The task for LiZnPS4 (I-4) is to find the pressure that brings its lattice parameter c to 8.832 Å, within 0.006 Å, using PBEsol calculations in VASP 6.6.1. Available settings for the runs: 0, 0.5, 1 and 2 GPa, and no others.

A first run is made at 0 GPa and gives 8.891 Å. Because pressure usually shortens the lattice parameters, a value that is too high means stepping toward 0.5 GPa. Result: 8.862 Å. From the last two runs, a linear estimate gives roughly 1.02 GPa. The closest setting that can be run is 1 GPa, and it yields 8.834 Å. Close enough to 8.832 Å. Done after three runs.